### Search among crystals of space group Cm for a target Young's modulus

Question: which of 12 crystals of space group Cm has a Young's modulus of 57.59 GPa, within 8.00 GPa? The Young's modulus is calculated with r2SCAN in the unnamed plane-wave code, one candidate at a time.

The table below gives the mean nearest-neighbour distance of every candidate. These values come from earlier calculations.

```
candidate,mean nearest-neighbour distance (Å)
ZnHg2Te2S,2.52
Si7Ge4Sn,2.39
TaAg2Pt2,2.74
W2P3N,2.04
Y2SiGeO7,1.78
Al4GaInN6,1.91
In3Ag3Te5Se,2.89
Si6GeSn,2.39
HfTi2Pb3O9,2.01
Hg4SeS3,2.57
Si7Ge4C,2.24
Zn3HgSe4,2.48
```

For crystals of space group Cm, earlier results indicate that the Young's modulus is mostly lower where the mean nearest-neighbour distance is larger. The search uses this to decide which candidate to try.

Starting with Al4GaInN6 gives a Young's modulus of 276.42 GPa. Too high. Next is a crystal with a larger mean nearest-neighbour distance, In3Ag3Te5Se at 2.89 Å. Result: 54.78 GPa. This is the one that was looked for, with the target of 57.59 GPa met.